The aim is to find the biaxial strain in the (010) plane at which ScNbO4 (Cmmm) has a band gap of 2.06 eV, within 0.01 eV. Each run is a PBEsol calculation in VASP. The crystal structures were relaxed beforehand with PBE. The available settings are -2.4, -1.2, 0, +1.2 and +2.4 %, and no others can be run.

The first run, at 0 %, gives 2.03 eV. The value lies below the target. Since the direction is not yet known, a second run follows at +1.2 %. It gives 1.98 eV.

A linear estimate from the last two runs points to about -0.7 %. The closest setting on offer is -1.2 %. It gives 2.07 eV. That lies within the tolerance around the target of 2.06 eV. The search stops here.